Search over biaxial strain in the (0001) plane for a target density in Si (P6_3/mmc)

The objective was a density of 2.227 g/cm³ (tolerance 0.006 g/cm³) for Si (P6_3/mmc), adjusted through the biaxial strain in the (0001) plane. Runs were done in GPAW 26.7.0 with r2SCAN. Runs were possible only at 0, +1, +2 and +3 %.

Run one was done at 0 % and gave 2.307 g/cm³. Because stretching a crystal usually lowers its density, and because the value so far was too high, the search continued with +1 %. This run gave 2.268 g/cm³. A straight line through the last two runs reached the target at about +2.1 %. The nearest available setting was +2 %, which gave 2.230 g/cm³. The search ended at +2 %, where 2.230 g/cm³ met the target. It required three runs in all.